**Which of the films that contain gallium has the wanted surface energy**

Sought is a crystal among 9 films that contain gallium whose surface energy lies within 0.060 J/m² of 1.189 J/m². Calculations use SevenNet-l3i5+D3(BJ) in SevenNet 0.13.0, one candidate after another.

From earlier calculations, the candidates have the mean nearest-neighbour distances shown in the table.

| candidate | crystal structure | film | mean nearest-neighbour distance (Å) |
|---|---|---|---|
| GaInO3(0001) | R-3 | 14.1 Å | 1.999 |
| AlGaBP3(010) | Imm2 | 7.2 Å | 2.136 |
| GaAlAs2(11-20) | P3m1 | 8.0 Å | 2.435 |
| Ga3InAs4(010) | Cm | 10.2 Å | 2.470 |
| ScGaIn2N4(11-20) | R-3m | 4.8 Å | 2.108 |
| AlGa2N3(11-20) | P3m1 | 6.3 Å | 1.865 |
| InGaZnO4(11-20) | R3m | 8.3 Å | 1.960 |
| GaInS3(10-10) | R32 | 3.7 Å | 2.375 |
| Al5GaN6(10-10) | P31m | 4.7 Å | 1.838 |

For films that contain gallium, earlier results suggest that a larger mean nearest-neighbour distance mostly comes with a lower surface energy. The candidates are picked with this in mind. Starting with GaInS3(10-10), the result is 0.225 J/m². Since the value is too low, the search moves to a smaller mean nearest-neighbour distance. The choice is ScGaIn2N4(11-20) (2.108 Å), which gives 1.963 J/m². Since the value is too high, the search moves to a larger mean nearest-neighbour distance. The choice is AlGaBP3(010) (2.136 Å), which gives 1.163 J/m². The search therefore ends here, after three runs, with the crystal that reaches 1.189 J/m².